Setting biaxial strain in the (001) plane for a target maximum zone-centre phonon frequency without LO shift in Si (diamond)

Which biaxial strain in the (001) plane gives Si (diamond) a maximum zone-centre phonon frequency without LO shift of 523.9 cm⁻¹? The tolerance is 1.0 cm⁻¹. Runs with MEAM in LAMMPS settle this. Each run must use one of the settings -2, -1, 0, +1 and +2 %.

At -1 % the result is 520.6 cm⁻¹.

The result is too low. A second point is needed to find the direction. At +1 % the value is 510.4 cm⁻¹.

A straight line through the two latest points reaches the target at roughly -1.6 %. The setting -2 % comes closest. The run there gives 526.5 cm⁻¹.

The results for -2 % and -1 % straddle 523.9 cm⁻¹. The two settings are neighbours, so no setting lies between them. Neither result is close enough. The closest setting is -2 %, with a value of 526.5 cm⁻¹. The target would be reached at about -1.6 % on a straight line.

The table below lists all runs in the order in which they were made.

| strain (%) | max. phonon at Γ, no LO shift (cm⁻¹) |
|---|---|
| -1 | 520.6 |
| 1 | 510.4 |
| -2 | 526.5 |